I look among 10 crystals that contain sulfur for one with a refractive index of 2.666 within 0.030, calculating each candidate in turn with r2SCAN in the unnamed plane-wave code.

Earlier calculations provide the band gap for each candidate, as follows.

| candidate | band gap (eV) |
|---|---|
| Mg2ZnHgTeS3 (Cm) | 1.75 |
| Sc2S3 (C2/m) | 1.44 |
| NaLi2TaSe3S (Cm) | 3.02 |
| AgCSN (R3m) | 2.58 |
| AlCuS2 (I-42d) | 2.28 |
| ZnCu2SiS4 (Pmn2_1) | 1.79 |
| Bi2SO2 (Pnnm) | 1.23 |
| KNa2SbS4 (I-42m) | 2.50 |
| Na2Al2SeS3 (C2) | 4.02 |
| BaS (rock salt) | 2.58 |

Earlier results for crystals that contain sulfur show that those with a larger band gap mostly have a lower refractive index. I used this to choose among the candidates.

I start with Bi2SO2, whose refractive index comes out at 3.033. That is too high, so I take a crystal with a larger band gap next: ZnCu2SiS4, with 1.79 eV. It gives 2.588. A linear estimate from the last two results points to a band gap near 1.69 eV. The closest remaining candidate is Mg2ZnHgTeS3, at 1.75 eV, which gives 2.387. Contrary to the rule of thumb, Mg2ZnHgTeS3 took the value further from the target. The band gap clearly does not decide everything, and I go on. To bring the value up, I pick Sc2S3, with a smaller band gap (1.44 eV), and get 2.675. This crystal meets the target of 2.666, which ends the search.